Target: an isotopically pure lattice thermal conductivity at 300 K of 22.71 W/(m K) for ZrPtGe (half-Heusler), within 0.90 W/(m K), to be reached by adjusting the pressure. Runs use PBEsol in Quantum ESPRESSO. Calculations are available at 0, 3, 6 and 12 GPa and at no other settings.

The first run, at 0 GPa, gives 15.96 W/(m K). 3 GPa comes next, because the first run, made at an extreme setting, gave too low a value and left settings on one side only. Result: 18.17 W/(m K).

By a straight line through the last two points, the target lies at about 9.2 GPa. The run at 12 GPa, the closest setting available, gives 25.24 W/(m K). Following a straight line through the last two runs, about 8.8 GPa should hit the target. At 6 GPa, the nearest setting available, the result is 20.57 W/(m K). The target of 22.71 W/(m K) is bracketed by 6 GPa and 12 GPa, adjacent settings whose results both fall outside the tolerance. The nearer one is 6 GPa (20.57 W/(m K)). By straight-line interpolation the target would be reached at about 8.7 GPa.